The shear strain between [0001] and [11-20] is sought at which the mean nearest-neighbour distance of BeO (wurtzite) comes to 1.657 Å, within 0.001 Å. The mean nearest-neighbour distance is calculated with PET-OMat-S in UPET 0.3.1. Given: calculations can be carried out at 0, +1.12, +2.25 and +3.38 % and at no intermediate or further setting.

Run 1 (0 %): 1.660 Å. Since the first run already sat at an end of the range and came out too high, every remaining candidate lies on one side of it. Next: +1.12 %. Result: 1.657 Å. This is close enough to the target, and the search ends here after two runs.